To identify a crystal with a density of 6.551 g/cm³ (tolerance 0.100 g/cm³) among 9 crystals that contain oxygen, candidates were calculated sequentially with r2SCAN in VASP.

For all candidates the mean atomic mass is available in advance:

| candidate | mean atomic mass (u) |
|---|---|
| TaNb2VO10 (Amm2) | 41.3 |
| Y2Pb2O7 (Fd-3m) | 64.0 |
| BaCaZrHfO6 (I-4) | 54.3 |
| LaTa2AlO8 (Cm) | 54.6 |
| LiBiO3 (R3c) | 52.8 |
| MgZnSi2GeO8 (Cm) | 26.7 |
| SrZrO3 (Imma) | 45.4 |
| MgHfAl2O6 (P-3m1) | 35.3 |
| BaSrCu4O4 (I-4m2) | 54.3 |

Earlier results for crystals that contain oxygen show that those with a higher mean atomic mass mostly have a higher density. This guides the choice of candidates.

Y2Pb2O7 is calculated first and gives 7.646 g/cm³.

The result exceeds the target. The next candidate has a lower mean atomic mass: BaCaZrHfO6 (54.3 u), which gives 6.533 g/cm³.

This meets the target of 6.551 g/cm³, so the search ends with this crystal after two runs.